Among 9 crystals of space group P3m1, a crystal with a minimum direct gap of 1.37 eV, within 0.05 eV, is sought. Each minimum direct gap comes from an HSE06 calculation in VASP, done one candidate after another. The crystal structures had been relaxed with r2SCAN before these calculations.

For every candidate, the mean atomic mass is known in advance:

| candidate | mean atomic mass (u) |
|---|---|
| Zn3Cd3Te5S | 100.3 |
| Zn3HgSeS3 | 71.5 |
| Al5GaAs3P3 | 43.5 |
| Y2AlInN4 | 47.0 |
| MgGeSnS3 | 52.0 |
| B3Sb2As | 58.5 |
| Zn3Te2S | 80.6 |
| MgZn2SeS2 | 49.7 |
| MgCd2Se2S | 73.2 |

Among crystals of space group P3m1, a higher mean atomic mass has mostly gone with a smaller minimum direct gap in earlier results. The search uses this as a guide.

Starting with MgCd2Se2S, the minimum direct gap comes out as 1.78 eV. Zn3Te2S follows, as its mean atomic mass of 80.6 u is higher and the last result was too high. The result is 1.36 eV. The search is complete, since this crystal's result is within the tolerance.